Screening crystals of space group Pmc2_1 for a chosen longitudinal speed of sound

Among 9 crystals of space group Pmc2_1, one with a longitudinal speed of sound of 4.7 km/s, within 0.1 km/s, is sought. Candidates are calculated one at a time with MACE-MPA-0 in MACE 0.3.16. The volume per atom of the candidates, taken from earlier calculations, is listed below.

| candidate | volume per atom (Å³) |
|---|---|
| ScTaGa2Ni2 | 15.0 |
| BaSc2HfO6 | 13.0 |
| SrSc2ZrO6 | 12.6 |
| AlBAsN | 13.1 |
| NiIrSi2 | 13.3 |
| HfWO5 | 18.0 |
| PdPtSiGe | 15.8 |
| InAgSnO4 | 13.6 |
| CrCoAs2 | 14.3 |

Among crystals of space group Pmc2_1, a larger volume per atom mostly goes with lower values of longitudinal speed of sound, according to earlier results. The search uses this. The first result, for AlBAsN, is 6.0 km/s. The value is too high, so ScTaGa2Ni2 is tried next for its larger volume per atom of 15.0 Å³. It gives 4.7 km/s. That meets the target of 4.7 km/s, and the search stops after two runs.